**Search among crystals of 5 elements for a target volume per atom**

Target: a volume per atom of 23.657 Å³ (within 0.800 Å³) among 12 crystals of 5 elements. Candidates are calculated one at a time with r2SCAN using VASP.

The candidates and their mean atomic masses, known in advance:

| candidate | structure | mean atomic mass (u) |
|---|---|---|
| Hg2GeSnAsP3 | P1 | 95.0 |
| KPH2SeO3 | Cm | 24.9 |
| Mg2ZnCdSe2S2 | C2/m | 56.1 |
| NaLiSc2Hf4O12 | Pm | 51.3 |
| LiLaCdSbAs | Pmmm | 91.0 |
| Ag2HgSiTe3Se | Cm | 113.3 |
| CdAg2SnTe2Se2 | Ama2 | 107.5 |
| CoNiIrRuSi8 | P2/m | 53.0 |
| HfTi2Nb2C2N3 | Imm2 | 52.6 |
| KCaZrTaO6 | F-43m | 44.7 |
| Zn2Cd2TeSeS2 | Pm | 78.3 |
| ZrHfTi2NbN5 | Imm2 | 52.8 |

Within crystals of 5 elements, earlier data link a higher mean atomic mass with a larger volume per atom in most cases. This guides the choice, and the rule is not applied beyond crystals of 5 elements.

First candidate: KPH2SeO3, giving 14.847 Å³.

This is too low, so a crystal with a higher mean atomic mass is next: CoNiIrRuSi8, with 53.0 u. It gives 13.856 Å³.

Contrary to the rule of thumb, CoNiIrRuSi8 moves the result away from the target, which shows that the mean atomic mass is not the only factor. The search continues. The next candidate, LiLaCdSbAs, has a higher mean atomic mass of 91.0 u and gives 24.100 Å³.

With 24.100 Å³, LiLaCdSbAs meets the target of 23.657 Å³.